Tuning the work function of TiS (WC type) by thickness of a film with (11-20) faces

Calculations with LDA in SIESTA are used to find at which thickness of a film with (11-20) faces the work function of TiS (WC type) equals 3.630 eV, within 0.006 eV. Calculations are available only at 6.4, 8.1, 9.7 and 11.3 Å.

At 9.7 Å, the first calculation gives 3.599 eV. Too low so far. A second run at 8.1 Å is needed to see which way to go, and it gives 3.633 eV. Since the value is now within the tolerance, no further runs are needed. The search took two runs in all.